The aim is to find the strain along [001] under uniaxial stress at which the volume per atom of FeCoNi2 (Pmm2) equals 10.812 Å³ to within 0.005 Å³. Calculations were performed with optB86b-vdW in VASP. Calculations are available only at -1, -0.5, 0, +0.5 and +1 %.

The search starts at 0 %, with a result of 10.799 Å³.
It is known that stretching a crystal usually gives it more volume. As the value so far is too low, the next run used +0.5 % and yielded 10.822 Å³.
Neither 0 % nor +0.5 %, which are neighbouring settings, gives a result within the tolerance of the target, although the target of 10.812 Å³ lies between their results. The closer of the two is +0.5 %, at 10.822 Å³. The target would be reached at about +0.28 % on a straight line between them.